Finding a crystal with a wanted volume per atom among crystals that contain aluminium

Which of 15 crystals that contain aluminium has a volume per atom of 11.8 Å³, within 0.6 Å³? We calculate the volume per atom for one candidate at a time with CHGNet 0.3.0 in the chgnet package. We already have the mean atomic mass for all candidates. The table lists it.

| candidate | structure | mean atomic mass (u) |
|---|---|---|
| La3Al2FeO9 | P-3m1 | 45 |
| AlGa2As3 | P3m1 | 65 |
| Al2GaInP4 | P-42m | 45 |
| Tb3Al | Cu3Au type | 126 |
| Al2CoPt | P4/mmm | 77 |
| TaAlO4 | R-3m | 45 |
| Al5InAs6 | P3m1 | 58 |
| AlB2N3 | Cc | 15 |
| Zr3AlCo8 | R3m | 64 |
| Ti2AlN | P6_3/mmc | 34 |
| AlBiO3 | R3c | 57 |
| AlMo3 | Pm-3n | 79 |
| Cr2AlC | P6_3/mmc | 36 |
| LaScAl2O6 | I-42m | 33 |
| CdAl2O4 | spinel | 33 |

Earlier results on crystals that contain aluminium show mean atomic mass and volume per atom rising together in most cases. So a higher mean atomic mass points to a larger volume per atom.

AlMo3 is tried first. Its volume per atom is 15.5 Å³. That is too high. So we take a crystal with a lower mean atomic mass: Zr3AlCo8, at 64 u. It gives 13.4 Å³. The last two results, joined by a straight line, point to a mean atomic mass of about 53 u. Nearest among the remaining crystals is AlBiO3, with 57 u. Its result is 11.4 Å³. So AlBiO3 is the answer, with 11.4 Å³. In total, three runs were needed.